This search targets a band gap of 3.497 eV (within 0.008 eV) for NaI (rock salt) by varying the strain along [111] under uniaxial stress. All runs use PBEsol in Quantum ESPRESSO 7.5. Calculations were feasible at -4.5, -3, -1.5 and 0 % and at no other setting.

My first run, at −1.5 %, gives 3.547 eV.

Since the result is too high and one run does not indicate the direction, I add a run at −4.5 %, which gives 3.435 eV.

From a linear estimate based on the last two runs, I expect the target near −2.8 %. I run the closest available setting, −3 %, and obtain 3.494 eV.

This is close enough to 3.497 eV to meet the tolerance, and I stopped there.